Target: a density of 5.8 g/cm³ for CdSe (zinc blende), within 0.1 g/cm³. To get there, the share of Cd replaced by Mg is changed and each run is calculated in CP2K 2026.2 with LDA. Calculations are limited to 0, 25, 50, 75 and 100 %.

Starting at 75 %, the calculation gives 4.0 g/cm³. The value is below the target. To learn the direction, 100 % is tried next and gives 3.3 g/cm³. The last two runs, joined by a straight line, put the target near 11 %. Next is 0 %, the nearest available, with 5.8 g/cm³. That is within the tolerance of the target, so the search stops here.

For reference, here is the full list of runs so far, oldest first.

\begin{tabular}{lr}
\hline
share replaced (\%) & density (g/cm³) \\
\hline
75 & 4.0 \\
100 & 3.3 \\
0 & 5.8 \\
\hline
\end{tabular}